**Screening of crystals that contain selenium for a target effective electron mass**

This section searches 9 crystals that contain selenium for one with an effective electron mass of 0.764 mₑ to within 0.020 mₑ, calculating the effective electron mass of each candidate in turn with PBEsol in Quantum ESPRESSO.

Values of the minimum direct gap from earlier calculations are given for each candidate in the table below.

| candidate | structure | minimum direct gap (eV) |
|---|---|---|
| NaGaSe2 | I-42d | 1.731 |
| CsAlSe2 | Fd-3m | 0.540 |
| Mg4CdSe3S2 | I-4m2 | 1.966 |
| CdPb3Se3S | R3m | 0.344 |
| CaZn2SeS2 | P3m1 | 1.597 |
| MgZn3Se4 | P3m1 | 1.415 |
| LiGeBSe4 | I-4 | 2.134 |
| Mg6TeSe2S3 | Cm | 1.959 |
| Li2H2SeO5 | P2_1 | 4.195 |

Among crystals that contain selenium, a larger minimum direct gap mostly goes with a larger effective electron mass, according to earlier results. The choice of the next candidate follows this trend.

Run 1: Mg6TeSe2S3, effective electron mass 0.220 mₑ. Since the result falls short of the target, the search turns to LiGeBSe4, whose minimum direct gap is larger, at 2.134 eV. Its result is 0.654 mₑ. This is too low, so a crystal with a larger minimum direct gap is next: Li2H2SeO5, with a minimum direct gap of 4.195 eV. It gives 0.757 mₑ. This crystal satisfies the tolerance for the target value 0.764 mₑ, which ends the search after three runs.